# Screening of crystals that contain cadmium for a target maximum zone-centre phonon frequency without LO shift

Among 12 crystals that contain cadmium, one with a maximum zone-centre phonon frequency without LO shift of 470.87 cm⁻¹, within 20.00 cm⁻¹, is sought. The maximum zone-centre phonon frequency without LO shift is calculated for one candidate at a time at the MACE-MPA-0 level with MACE.

The bulk modulus of each candidate, as known from earlier calculations, is listed in the following table.

| candidate | bulk modulus (GPa) |
|---|---|
| CdCuAgSiS4 (I-4) | 61 |
| MgSc4CdO8 (F-43m) | 134 |
| Cd2AsI (R-3m) | 38 |
| Li2LaCd (Heusler) | 23 |
| MgCd2Co3O6 (P3m1) | 118 |
| CdPb3Te4 (R-3m) | 40 |
| Ca2Zn2CdO5 (R3m) | 87 |
| MgMnCd2S4 (Pm) | 54 |
| MgZn2CdSe4 (Cm) | 48 |
| MgZn3Cd2O6 (Cm) | 107 |
| MgCdO2 (R3m) | 96 |
| CdSiTeC (P3m1) | 51 |

For crystals that contain cadmium, it is known from earlier results that the maximum zone-centre phonon frequency without LO shift is mostly higher where the bulk modulus is higher. This relation is applied when candidates are chosen. A value of 112.59 cm⁻¹ is obtained for Cd2AsI, the first candidate. As the result is too low, MgZn3Cd2O6 is calculated next, its bulk modulus of 107 GPa being higher. It yields 511.38 cm⁻¹. A linear estimate from the last two results puts the target near a bulk modulus of 100 GPa. The nearest remaining candidate, MgCdO2, with 96 GPa, yields 532.07 cm⁻¹. The value obtained for MgCdO2 does not follow the expected trend, suggesting that factors other than bulk modulus play a role. Further candidates are calculated. A lower bulk modulus is sought next because the value is too high, and Ca2Zn2CdO5, with a bulk modulus of 87 GPa, gives 529.76 cm⁻¹. As the result is too high, CdCuAgSiS4 is calculated next, its bulk modulus of 61 GPa being lower. It yields 459.10 cm⁻¹. This crystal is therefore the one sought, and the search was ended after five runs.